Which of 8 crystals of space group P3m1 has a density of states near the Fermi level of 0.564 states/eV per atom, within 0.010 states/eV per atom? The candidates were calculated one at a time with PBE in GPAW to answer this. Before these calculations, all structures were relaxed with rev-vdW-DF2.

The following table gives the known mean atomic mass of each candidate.

| candidate | mean atomic mass (u) |
|---|---|
| GaInSbI | 108.3 |
| GaGe2BiSe5 | 91.0 |
| MoSnTe3S | 104.9 |
| GaInSbBr | 96.6 |
| WPbTe2S2 | 118.4 |
| GePb4C3 | 117.2 |
| GaInSbCl | 85.4 |
| NbWTe2Se2 | 115.0 |

Among crystals of space group P3m1, a higher mean atomic mass has mostly gone along with a higher density of states near the Fermi level in earlier results, which served as a guide in this search.

For GePb4C3, the first candidate, the calculated density of states near the Fermi level is 0.287 states/eV per atom.

To raise the value, the search moves to a higher mean atomic mass and takes WPbTe2S2 (118.4 u), which gives 0.572 states/eV per atom.

That matches 0.564 states/eV per atom within the tolerance, so this crystal is the one being looked for.